I sought the biaxial strain in the (001) plane at which the minimum direct gap of Si3Ge3N8 (Pm) comes to 4.396 eV with a tolerance of 0.009 eV, running mBJ calculations in VASP at several settings. Before these calculations, I relaxed the structures with a different method, PBE. Calculations are available only at the following settings: -3, -2, -1 and 0 %.

The first run, at 0 %, gives 4.302 eV.

I began at one end of the range of settings, and the result there was too low. All remaining candidates lie on the opposite side, so the second run uses -1 %. It gives 4.394 eV.

With this result inside the tolerance, no further runs are needed. The search took two runs.